# Setting the volume per atom of Sc3GaCu2O8 (R-3m) with the biaxial strain in the (11-20) plane: a worked example

Here is our question. At which biaxial strain in the (11-20) plane does the volume per atom of Sc3GaCu2O8 (R-3m) reach 12.02 Å³, within 0.04 Å³? We answer it with PBE calculations in the unnamed plane-wave code. Only the following settings can be chosen for a run: -3, -1.5, 0, +1.5 and +3 %.

The first run is at -1.5 %. It gives 11.65 Å³. The current value is too low. Here the physics helps, since stretching a crystal usually gives it more volume. The next setting is therefore +1.5 %. It gives 11.99 Å³. We have hit the target within the tolerance. The search is over.